Search over biaxial strain in the (0001) plane for GaS (P6_3/mmc). Goal: band gap = 1.16 eV within 0.02 eV. Runs: PBEsol+D3(BJ), GPAW 26.7.0. Runs are available only at -1.5, 0, +1.5 and +3 %.

Initial setting +3 %, result 0.94 eV. Result of the first run is below the target. That run already sat at the limit of the range, so the search can only move one way. 0 % gives 1.27 eV. A line through the last two results gives about +1.0 %. Nearest setting is +1.5 %, result 1.16 eV. This is within the tolerance around the target of 1.16 eV, so the search ends here after three runs.

The runs so far are listed below in chronological order.

```
strain (%)  band gap (eV)
3                    0.94
0                    1.27
1.5                  1.16
```